## Finding a target maximum zone-centre phonon frequency without LO shift among crystals that contain molybdenum

We search 12 crystals that contain molybdenum for a maximum zone-centre phonon frequency without LO shift of 478 cm⁻¹ within 20 cm⁻¹, running PBE+D3(BJ) in VASP on one candidate after another.

We already know the mean nearest-neighbour distance of each candidate from earlier calculations, listed here.

```
candidate,mean nearest-neighbour distance (Å)
MoO3 (Ama2),1.75
WMoO4 (Cm),2.04
TaMoSe2S2 (P-6m2),2.50
TaMoS4 (P-6m2),2.43
WMoSeS3 (Cm),2.42
WMoS2O2 (P-6m2),2.23
ReMoSe4 (P-6m2),2.53
WMo3Se8 (P-6m2),2.53
MoTeSe (R3m),2.60
MoSe2 (R3m),2.53
MoAsBr (R3m),2.57
WMo3S8 (P-6m2),2.40
```

Among crystals that contain molybdenum, those with a larger mean nearest-neighbour distance mostly have a lower maximum zone-centre phonon frequency without LO shift, according to earlier results. We use this to choose the next candidate.

1. The search begins with WMoS2O2. Its maximum zone-centre phonon frequency without LO shift comes out at 663 cm⁻¹.
2. To bring the value down, we pick a crystal with a larger mean nearest-neighbour distance, TaMoS4 at 2.43 Å. It gives 448 cm⁻¹.
3. A linear estimate places the target at about 2.40 Å in mean nearest-neighbour distance, so we run WMo3S8, whose mean nearest-neighbour distance of 2.40 Å is nearest. The result is 469 cm⁻¹.

The result lies within the tolerance, so this is the crystal we look for, found after three runs.